We look for the strain along [110] under uniaxial stress that gives HfO2 (P4_2/nmc) a density of 10.653 g/cm³, to within 0.010 g/cm³. Each run is an r2SCAN calculation in VASP 6.6.1. Each run must use one of the listed settings. These are -1.6, -0.8, 0, +0.8 and +1.6 %.

We start at +0.8 %. The result is 10.604 g/cm³. Here the result is too low. It is known that stretching a crystal usually lowers its density. Following this, we try −0.8 %. It yields 10.705 g/cm³. Next comes a linear estimate. The last two runs point to about +0.02 %. At 0 %, the closest setting, the result is 10.656 g/cm³. Close enough. The target of 10.653 g/cm³ is reached, and the search ends after three runs.